This example asks at which thickness of a film with (110) faces the band gap of ZnTe (zinc blende) equals 1.863 eV, to within 0.040 eV. We answer it by calculations in GPAW with PBEsol. Calculations are available only at the following settings: 4.3, 8.6, 12.9 and 17.2 Å.

We start at 12.9 Å and obtain 1.677 eV. The result is too low, but one run says nothing about the direction. A second run at 17.2 Å gives 1.578 eV.

Moving in that direction made things worse, so we try 8.6 Å on the opposite side and obtain 1.861 eV. This lies close enough to the target, and we stop here.